At which thickness of a film with (100) faces does the minimum direct gap of GeO2 (rutile) reach 4.17 eV, within 0.02 eV? This was determined by HSE06@PBE calculations in GPAW 26.7.0. Before these calculations, all structures were relaxed with PBEsol. Results can be obtained at 6.6, 8.9, 11.1 and 13.3 Å, but not at intermediate or further settings.

At 13.3 Å, the initial calculation yields 3.75 eV. With the first run at the outermost setting and its value too low, only settings on the opposite side are left to consider. The next run, at 8.9 Å, gives 3.96 eV. The last step went in the right direction but not far enough, so the next run is at 6.6 Å, which gives 4.17 eV. This result is close enough to the target, within the stated tolerance, and the search ends at this point.